### Finding the strain along [0001] under uniaxial stress that gives Ti (P6/mmm) a target maximum zone-centre phonon frequency without LO shift

This section finds the strain along [0001] under uniaxial stress that gives Ti (P6/mmm) a maximum zone-centre phonon frequency without LO shift of 223.53 cm⁻¹. The tolerance is 0.60 cm⁻¹. PET-MAD-S 1.6 calculations in UPET are used. The available settings are -1.5, -0.75, 0, +0.75 and +1.5 %. No other settings can be run.

At 0 %, the first run gives 219.07 cm⁻¹.
This lies below the target. A second setting, -0.75 %, is tried to find the direction. The result is 221.52 cm⁻¹.
Drawing a straight line through the last two results gives about -1.37 %. At -1.5 %, the nearest setting, the result is 223.20 cm⁻¹.
That is close enough to 223.53 cm⁻¹. No further runs are needed.